This entry seeks the pressure at which Rb5PI2 (P4/mmm) has a lattice parameter c of 11.6859 Å. A deviation of 0.0200 Å is accepted. The runs use PBE+D3 in SIESTA 5.4.2. Only the settings 0, 0.5, 1 and 2 GPa are available for runs.

Starting at 0 GPa gives a value of 11.9392 Å.
The result up to now is too high. The relevant fact is that pressure usually shortens the lattice parameters. This points toward 1 GPa. At 1 GPa the value is 11.6202 Å.
The target falls between the runs at 0 GPa and 1 GPa. The next run is placed at 0.5 GPa. The result is 11.7253 Å.
No available setting meets the target of 11.6859 Å. The two neighbouring settings 0.5 GPa and 1 GPa bracket it. Both results fall outside the tolerance. The nearest is 0.5 GPa, which gives 11.7253 Å. Linear interpolation puts the target near 0.69 GPa.